Which of 13 crystals of space group Pmm2 that contain oxygen has a shear modulus of 43.08 GPa, to within 2.00 GPa? I answer it with PET-OMat-S in UPET, one candidate after another.

The table below lists the mean nearest-neighbour distance of each candidate from earlier calculations.

```
candidate  mean nearest-neighbour distance (Å)
Zr2HfMoO8                                 2.10
TiWO5                                     1.86
Ca2NbFeO6                                 2.02
NbFePb2O6                                 2.01
TiTaPb2O6                                 2.14
ZrNb2MoO8                                 2.13
ZrHfNb2O8                                 2.08
KLaHf2O6                                  2.19
VWO5                                      1.85
Cr2TlBiO6                                 1.99
CaTi2PbO6                                 1.97
ZrHf2MoO8                                 2.09
HfWO5                                     1.91
```

I let earlier results for crystals of space group Pmm2 that contain oxygen guide the choice. In those, the shear modulus is mostly higher where the mean nearest-neighbour distance is larger.

First comes CaTi2PbO6. Its shear modulus is 36.69 GPa.

The result falls short, so a crystal with a larger mean nearest-neighbour distance comes next. For Cr2TlBiO6 (1.99 Å) I get 35.68 GPa.

With Cr2TlBiO6, the result gets worse instead of better, so the mean nearest-neighbour distance does not settle everything. Since the result lies below the target, I pick Ca2NbFeO6, whose mean nearest-neighbour distance is larger at 2.02 Å. It gives 41.67 GPa.

That is within the tolerance, so this is the crystal the search was for.